Which of the crystals of space group R-3m reaches a target effective electron mass

To identify which of 12 crystals of space group R-3m has an effective electron mass of 0.129 mₑ within 0.020 mₑ, we calculate the candidates one at a time with PBEsol in VASP.

Earlier calculations provide the minimum direct gap for every candidate, as the following table shows.

```
candidate	minimum direct gap (eV)
Cs2HF	3.361
Pb2TeSe	0.420
Li4MgP2	0.777
Ga4Cl7	2.986
Mg2AlGa3O8	3.482
ZnGeN2	1.023
LaTaS2O2	0.637
BaPb3Se2S2	0.766
LiBiTe2	1.036
LiInSe2	1.023
NaNbN2	1.326
SnCO4	1.703
```

In earlier results for crystals of space group R-3m, the effective electron mass is mostly larger where the minimum direct gap is larger. This guides which candidate we examine next.

Starting with ZnGeN2, we find an effective electron mass of 0.428 mₑ.

To bring the value down, we select Pb2TeSe, whose minimum direct gap of 0.420 eV is smaller, and obtain 0.116 mₑ.

With this result, the search finds the crystal that matches the target of 0.129 mₑ.